The minimum direct gap of YN (rock salt) was to be brought to 0.629 eV, within 0.010 eV, by choosing the thickness of a film with (001) faces. Each run used r2SCAN in VASP 6.6.1. Runs were possible only at 7.4, 12.3, 17.2 and 22.1 Å.

Run 1 was made at 7.4 Å and gave 0.766 eV. The search opened at an extreme setting. The value there exceeded the target, so the next run moved inward to 17.2 Å, which yielded 0.584 eV. With the target between the values at 7.4 Å and 17.2 Å, the next setting was 12.3 Å. It returned 0.630 eV. That met the target of 0.629 eV within the tolerance, which closed the search.